Candidates for a target minimum direct gap among crystals that contain sodium

The task is to find which of 10 crystals that contain sodium has a minimum direct gap of 2.596 eV, within 0.200 eV. Single-candidate runs with HSE06@PBE in GPAW 26.7.0 are used. Structures: relaxed with PBE prior to the calculations reported here.

For all candidates the mean atomic mass is available in advance, as listed below.

| candidate | mean atomic mass (u) |
|---|---|
| Na2TaNbO6 (C2/c) | 42 |
| K2NaCl3 (P-3m1) | 35 |
| Na3BiSe3 (P2_13) | 74 |
| Na2Li2Se3O (P3m1) | 39 |
| NaF (rock salt) | 21 |
| Na2S (antifluorite) | 26 |
| K2Na3Ag3Se4 (Cm) | 66 |
| Ba2NaLiSb2 (P-62m) | 91 |
| NaS2 (I-42d) | 29 |
| NaLaSn2O6 (Fm-3m) | 50 |

In earlier results for crystals that contain sodium, mean atomic mass and minimum direct gap mostly move in opposite directions, with a higher mean atomic mass corresponding to a smaller minimum direct gap. Candidates are chosen accordingly.

The first candidate is K2NaCl3. Its minimum direct gap comes out as 6.253 eV. The result is too high. Na3BiSe3, with a higher mean atomic mass of 74 u, follows and gives 2.647 eV. With a deviation from 2.596 eV inside the tolerance, this crystal is the one sought.